Finding the biaxial strain in the (001) plane that gives Ga3Ni9C (P4/mmm) a chosen density

Here the task is to find the biaxial strain in the (001) plane that brings the density of Ga3Ni9C (P4/mmm) to 8.39 g/cm³, with a tolerance of 0.01 g/cm³. The runs are done with PBE in VASP 6.6.1. My calculations are limited to the following settings: -1.5, -0.75, 0, +0.75 and +1.5 %.

To start, I take 0 % and get 8.47 g/cm³. I have a value that is too high. Because stretching a crystal usually lowers its density, the next setting to try is +0.75 %, and it yields 8.43 g/cm³.

Drawing a straight line through the last two results, I expect the target near +1.50 %. I take the closest available setting, +1.5 %, and get 8.39 g/cm³. The result lies within the tolerance of the target, so I am done after three runs.

I collect every run from the steps above in the following table, in the order in which they were made.

| strain (%) | density (g/cm³) |
|---|---|
| 0 | 8.47 |
| 0.75 | 8.43 |
| 1.5 | 8.39 |